# A target volume per atom among crystals of space group P-43m that contain arsenic

Which of 12 crystals of space group P-43m that contain arsenic has a volume per atom of 27.865 Å³, within 0.400 Å³? The volume per atom is calculated for one candidate at a time with MACE-MPA-0 in MACE.

The mean atomic mass is known for all candidates and is given below.

| candidate | mean atomic mass (u) |
|---|---|
| Cu3AsS4 | 49 |
| Ga3InAs4 | 78 |
| In4Sb3As | 112 |
| Al4Sb3As | 69 |
| Al3InAs4 | 62 |
| GaAl3As4 | 56 |
| Mg4Cu4AsP3 | 43 |
| In4AsP3 | 78 |
| AlIn3As4 | 84 |
| Ga4Sb3As | 90 |
| Mg3Ni3As4 | 55 |
| Al4SbAs3 | 57 |

The choice is guided by earlier results for crystals of space group P-43m that contain arsenic. In these, the crystals with a higher mean atomic mass mostly also have a larger volume per atom. Starting with Ga4Sb3As, we obtain 28.285 Å³. This is too high, so the next candidate should have a lower mean atomic mass. We take AlIn3As4, whose mean atomic mass is 84 u. It gives 27.972 Å³. The value is within the tolerance. This crystal is therefore the one sought, and the search ends after two runs.